Band gap screening of sheets that contain bromine

We calculate the band gap of 14 sheets that contain bromine one by one with PBEsol in GPAW 26.7.0 until one lands within 0.08 eV of 2.53 eV.

The table below lists the mean nearest-neighbour distance of each candidate from earlier calculations.

| candidate | mean nearest-neighbour distance (Å) |
|---|---|
| Cd2Sn2P2IBr | 2.721 |
| MgGeBr5Cl | 2.453 |
| BiSbBr6 | 2.816 |
| NaSbBr4 | 2.813 |
| CuBr2 | 2.543 |
| Na2ReIBr5 | 2.624 |
| Na2ReI3Br3 | 2.677 |
| NbBrN | 2.265 |
| CrBrO | 2.130 |
| ScInSb4Se8Br2 | 2.664 |
| YCBr | 2.166 |
| VBrN | 2.151 |
| Hg2PBr | 2.559 |
| TaBrN | 2.269 |

Within sheets that contain bromine, a larger mean nearest-neighbour distance mostly means a larger band gap, as earlier results show. This trend steers the selection.

The first candidate is NbBrN, with a band gap of 0.00 eV.

The value undershoots, so we select BiSbBr6, whose mean nearest-neighbour distance of 2.816 Å is larger. This gives 2.53 eV.

With 2.53 eV, BiSbBr6 satisfies the target of 2.53 eV. We stop after two runs.